Take 9 crystals of space group R-3m. We're looking for a transverse speed of sound of 3.4 km/s, to within 0.1 km/s. We compute one candidate at a time, with MEAM in LAMMPS 22 Jul 2025.

The table lists the mean atomic mass for each candidate. We have those numbers already.

```
candidate,mean atomic mass (u)
CoCu,61.24
MnFeCo3Ni3,57.96
NiCu4,62.58
Mn2Fe3Co3,56.78
Cu3Pt2,116.16
MnCo3,57.93
AlPt,111.03
Fe4Ni,56.41
AlNi,42.84
```

We look at earlier results for crystals of space group R-3m. Those with a higher mean atomic mass mostly show a lower transverse speed of sound. So we choose with that in mind.

Let's begin with AlPt. We get 1.9 km/s. Below target. Next is AlNi, whose mean atomic mass is lower, at 42.84 u. We get 3.4 km/s. That matches 3.4 km/s. This is the one. It took two runs.